Setting the strain along [100] under uniaxial stress to match a wanted volume per atom for ZnSiO3 (Imm2)

We want to find the strain along [100] under uniaxial stress at which ZnSiO3 (Imm2) has a volume per atom of 8.766 Å³, give or take 0.009 Å³. The runs use PBEsol in VASP. The settings available for a run are -1.2, 0, +1.2 and +2.4 %, and nothing in between.

At +2.4 %, the first calculation comes out at 8.886 Å³. Running 0 % next gives 8.768 Å³. This setting was chosen because the value was too high and stretching a crystal usually gives it more volume. Since the value is within the tolerance, the workflow stops at this point.